For Pb2TeSe (Pm), the density is to be brought to 7.74 g/cm³, within 0.03 g/cm³, by varying the biaxial strain in the (010) plane. Calculations with PBE in CP2K 2026.2 supply the values. The accessible settings are limited to -3, -1.5, 0, +1.5 and +3 %.

A first calculation at +3 % yields 7.46 g/cm³. The current result is too low, and stretching a crystal usually lowers its density. This points to +1.5 % as the next setting. The run there gives 7.61 g/cm³. The last two runs, joined by a straight line, meet the target near +0.2 %. Of the available settings, 0 % is closest. It gives 7.75 g/cm³. The target was 7.74 g/cm³. This result is within the tolerance, so no further run is needed.